This study searches for the biaxial strain in the (001) plane that brings the volume per atom of TiGa (P4/mmm) to 15.219 Å³, to within 0.020 Å³, using PBEsol calculations in VASP. Runs can be performed at 0, +0.8, +1.6 and +2.4 %, and at no settings in between.

At 0 %, the first calculation gives a value of 15.082 Å³.

At this point the result is too low. It is known that stretching a crystal usually gives it more volume. This points the search toward +0.8 %, where the value is 15.218 Å³.

The result lies within the tolerance, and the search is complete after two runs.